Among 9 crystals of space group P31m that contain nitrogen, I searched for one whose bulk modulus is 173 GPa to within 4 GPa. Each candidate was calculated separately with PBEsol in VASP.

The table below gives the mean nearest-neighbour distance of each candidate, taken from earlier calculations.

```json
[
  {"candidate": "Sc2AlIn3N6", "mean nearest-neighbour distance (Å)": 2.020},
  {"candidate": "Sc5AlN6", "mean nearest-neighbour distance (Å)": 2.051},
  {"candidate": "AlGa2B3N6", "mean nearest-neighbour distance (Å)": 1.648},
  {"candidate": "Al5GaN6", "mean nearest-neighbour distance (Å)": 1.895},
  {"candidate": "Al2GaB3N6", "mean nearest-neighbour distance (Å)": 1.645},
  {"candidate": "ScAl2In3N6", "mean nearest-neighbour distance (Å)": 1.984},
  {"candidate": "Al5BN6", "mean nearest-neighbour distance (Å)": 1.762},
  {"candidate": "Al6PN5", "mean nearest-neighbour distance (Å)": 1.931},
  {"candidate": "Al5GaP2N4", "mean nearest-neighbour distance (Å)": 1.972}
]
```

I guide the choice by a trend seen in earlier results for crystals of space group P31m that contain nitrogen: those with a larger mean nearest-neighbour distance mostly have a lower bulk modulus. I began with Al5GaN6, whose bulk modulus I calculated as 200 GPa. Since the value exceeds the target, I took ScAl2In3N6, whose mean nearest-neighbour distance is larger at 1.984 Å. The result was 157 GPa. A straight line through the last two results puts the target at a mean nearest-neighbour distance of about 1.951 Å. Of the remaining candidates, Al6PN5 comes nearest (1.931 Å), and it gave 172 GPa. For Al6PN5 I obtained 172 GPa, which meets the target. In total I needed three runs.